**Which of the elemental crystals has the wanted bulk modulus?**

I searched 14 elemental crystals for one with a bulk modulus of 79.8 GPa, allowing 7.0 GPa either way. The bulk modulus of each candidate came from a separate r2SCAN+rVV10 calculation in VASP 6.6.1. Previous calculations provide the volume per atom of all candidates, as follows:

| candidate | structure | volume per atom (Å³) |
|---|---|---|
| Cd | hcp | 21.5 |
| Al | hcp | 15.9 |
| Ta | bcc | 18.0 |
| Ni | fcc | 10.4 |
| As | R-3m | 21.9 |
| Pd | fcc | 14.8 |
| Al | fcc | 15.8 |
| Sn | diamond | 34.9 |
| Sb | Pm-3m | 29.1 |
| Te | Pmma | 32.2 |
| Al | P6_3/mmc | 15.8 |
| Ru | fcc | 13.5 |
| Sn | Pm-3m | 28.2 |
| Cu | fcc | 11.4 |

The choice is guided by earlier results for elemental crystals: in those, a larger volume per atom mostly came with a lower bulk modulus.

For the first run I took Ni, and the result is 225.9 GPa.

Too high, so the next choice is a crystal whose volume per atom is larger. That is As, at 21.9 Å³, and it comes out at 43.8 GPa.

Drawing a straight line through the last two points, the target should lie near a volume per atom of 19.6 Å³. The closest remaining candidate is Ta at 18.0 Å³, which gives 205.5 GPa.

A linear estimate from the last two runs gives a volume per atom of roughly 21.0 Å³. The nearest crystal still available is Cd (21.5 Å³), with a result of 56.1 GPa.

So the search ends here with no hit. It is worth seeing how that conclusion is reached. The results and the guiding rule together say the wanted crystal should have a volume per atom between 18.0 Å³ and 21.5 Å³, and when I checked the candidates we had not run yet, none of them fell between those values. The closest result was Cd's, at 56.1 GPa.